We search for the strain along [0001] under uniaxial stress that brings the minimum direct gap of ZnSnO3 (R3c) to 1.26 eV. The tolerance is 0.01 eV. All runs use PBEsol+D3(BJ) in VASP. Runs are possible only at 0, +0.75, +1.5 and +2.25 %.

We start at 0 %. The result is 1.29 eV. The first run at an extreme setting gave a value that was too high. This leaves settings on one side only. We therefore try +1.5 %. The result is 1.23 eV.

A straight line through the last two runs reaches the target at about +0.75 %. The nearest available setting is +0.75 %. It gives 1.26 eV. This result meets the target. The search stops after three runs.

The following table collects every run, in order of execution.

```
strain (%)  minimum direct gap (eV)
0                              1.29
1.5                            1.23
0.75                           1.26
```